The target is a volume per atom of 8.928 Å³ for BN (P6_3/mmc), within 0.010 Å³, and the setting to find is the strain along [1-100] under uniaxial stress. The runs used rev-vdW-DF2 in VASP. Runs are possible only at -1, 0, +1 and +2 %.

Run one, at +1 %: 9.005 Å³. The value so far is too high. Since stretching a crystal usually gives it more volume, the next run was -1 %, which gave 8.857 Å³. From a straight line through the last two points, the target falls at about 0.0 %. At 0 %, the nearest setting, the result is 8.931 Å³. That is close enough to 8.928 Å³, so no further runs are needed.

The runs above, in the order they were done:

```
strain (%)  volume per atom (Å³)
1                          9.005
-1                         8.857
0                          8.931
```